Tuning the band gap of Mo2Te3Se (P3m1) by pressure

We looked for the pressure at which Mo2Te3Se (P3m1) has a band gap of 0.38 eV, to within 0.01 eV, using rev-vdW-DF2 in Quantum ESPRESSO. The possible settings were 0, 1, 2 and 4 GPa, and runs were restricted to these.

We started at 0 GPa, which gave 0.54 eV. After the first run at the end of the range gave too high a value, the only settings left were on one side of it. We ran 2 GPa next. The result was 0.39 eV. This was within the tolerance, so the search ended after two runs.